### Picking a crystal by its bulk modulus among crystals that contain tantalum

Which of these 14 crystals that contain tantalum has a bulk modulus of 147 GPa, within 6 GPa? We'll check them one by one, using PET-OMat-S in UPET 0.3.1. We already know the formation energy of each candidate from earlier calculations. Here they are.

| candidate | formation energy (eV/atom) |
|---|---|
| TaNb3B4 (Pm-3m) | -0.6193 |
| TiTaNbC3 (I4mm) | -0.7196 |
| Ta3Co7W3 (R3m) | -0.1461 |
| Ta2WCN2 (P-6m2) | -0.6586 |
| HfTaNb2N4 (P4mm) | -1.1749 |
| Ta3V3N4 (P4mm) | -0.9422 |
| TaNbWC3 (P-62m) | -0.0547 |
| TaW2MoP4 (Amm2) | -0.5983 |
| Ta2CuRu (P4/mmm) | -0.0626 |
| Ta2WCN2 (Pm) | -0.6217 |
| TaCu5 (C2/m) | 0.1075 |
| Ta3Nb3PN5 (C2) | -0.9285 |
| TaReW2 (F-43m) | -0.1498 |
| TaAgN2 (R-3m) | -0.5198 |

We look at earlier results for crystals that contain tantalum. Those with a higher formation energy mostly show a lower bulk modulus. So we choose with that in mind.

First candidate: TiTaNbC3. Result: 281 GPa. Above target. Next is TaCu5, whose formation energy is higher, at 0.1075 eV/atom. We get 147 GPa. That is within the tolerance of the target. So we have found it, after two runs.